Which of 11 crystals that contain nickel has a volume per atom of 14.760 Å³, within 0.300 Å³, is determined by calculating the volume per atom for one candidate at a time with WC in SIESTA. For every candidate, the mean atomic mass is available in advance, as listed here.

```
candidate   structure  mean atomic mass (u)
NiMoGe4          R-3m                    74
NiPtGe2        Pmn2_1                   100
InNiAu2         I-4m2                   142
NiAuO2           R-3m                    72
NiCu        CsCl type                    61
In4NiCu          I422                    97
In2Co2NiAu       P3m1                   101
NiAuSnSb         P3m1                   124
NiRu3           P-6m2                    90
Ni3Pd3Sn2          Pm                    92
NiRuGe4          R-3m                    75
```

Earlier results for crystals that contain nickel show that those with a higher mean atomic mass mostly have a larger volume per atom. For crystals that contain nickel, this is used to guide the choice.

For NiRu3, the first candidate, a volume per atom of 12.847 Å³ is obtained. With the result too low, In2Co2NiAu is calculated next, as its mean atomic mass of 101 u is higher. The value obtained is 14.551 Å³. The search is concluded after two runs. The candidate In2Co2NiAu gives 14.551 Å³, which meets the target of 14.760 Å³.